Among 8 crystals that contain phosphorus, I looked for one with a minimum direct gap of 0.954 eV (within 0.040 eV), calculating the candidates one after another with HSE03 in VASP. The geometries used here come from an earlier relaxation with PBEsol. The mean atomic mass is already known for every candidate and is listed below.

```
candidate         mean atomic mass (u)
Al2In3P5 (I-4m2)                  55.3
Al4GaP5 (R3m)                     33.3
Al3Sb2P (P3m1)                    59.2
GaInAsP (Pmm2)                    72.6
In3SbAsP (Imm2)                   95.4
GaInP2 (P-4m2)                    61.6
GaIn2P3 (P3m1)                    65.4
Ga2PN (Pmc2_1)                    46.1
```

Since earlier results for crystals that contain phosphorus show that a higher mean atomic mass mostly comes with a smaller minimum direct gap, that relation is used to decide which candidate to try.

1. In3SbAsP was calculated first and gives a minimum direct gap of 0.371 eV.
2. The result is too low, so a crystal whose mean atomic mass is lower comes next. That is GaInAsP (72.6 u), which gives 0.984 eV.

That matches the target of 0.954 eV, and the search ends after two runs.